Using PBE in CP2K, runs on Al2Ga3InP6 (Cm) are made at several values of biaxial strain in the (100) plane until the mean nearest-neighbour distance comes to 2.401 Å, within 0.001 Å. The accessible settings are limited to 0, +0.8, +1.6 and +2.4 %, and the answer is therefore confined to these values.

The first run, at 0 %, gave 2.396 Å.

Given that stretching a crystal usually moves its atoms apart, a value that is too low indicates on which side the next setting should lie. Accordingly, +0.8 % was chosen and gave 2.401 Å. This result falls within the accepted tolerance around the target of 2.401 Å. No further setting was tested.